Take Be4I5Br3 (P1). We change its pressure until the volume per atom is 28.7 Å³, within 0.2 Å³. The calculations are r2SCAN+D3(BJ), done in GPAW. Nothing between the listed points is computed. The available settings are 0, 0.5, 1 and 1.5 GPa.

The first run is at 0 GPa. It gives 32.1 Å³. Right now we are too high. From physics, pressure lowers the volume per atom. So the next run should use 1 GPa. That run gives 29.5 Å³. A linear estimate from the last two points puts the target near 1.31 GPa. We run at 1.5 GPa, the closest available setting. That gives 28.7 Å³. This meets the target 28.7 Å³ within the tolerance. No more runs are needed.